Selecting from crystals that contain aluminium by volume per atom

Among 9 crystals that contain aluminium, one with a volume per atom of 12.7 Å³, within 0.4 Å³, is sought. Candidates are calculated one at a time with PET-OMAD-S in UPET.

The candidates and their known mean atomic mass are as follows:

```
candidate      structure  mean atomic mass (u)
AlIn5P6             P31m                 65.58
Al3Ga3SbAs3P2         Cm                 58.22
AlRu2W           Heusler                103.24
ScAl2InN4           P2/m                 33.72
Al3Ag              P-6m2                 47.20
Al2In2AsP3          Amm2                 56.43
Al2In3BN6           P3m1                 41.11
AlGaPN             I-4m2                 35.42
Al2Ga2AsPN2           P2                 40.91
```

Among crystals that contain aluminium, a higher mean atomic mass mostly goes with a larger volume per atom, according to earlier results. The search uses this.

For AlIn5P6, the first candidate, the volume per atom is 24.5 Å³. This is more than the target, which points toward a lower mean atomic mass. ScAl2InN4, with 33.72 u, gives 10.0 Å³. A straight line through the last two results puts the target at a mean atomic mass of about 39.65 u. Of the crystals left, Al2Ga2AsPN2 comes nearest (40.91 u), and it gives 15.6 Å³. A linear estimate from the last two results points to a mean atomic mass of about 37.19 u. The nearest remaining candidate is AlGaPN, at 35.42 u, which gives 12.9 Å³. This is the crystal that was looked for, and the search ends.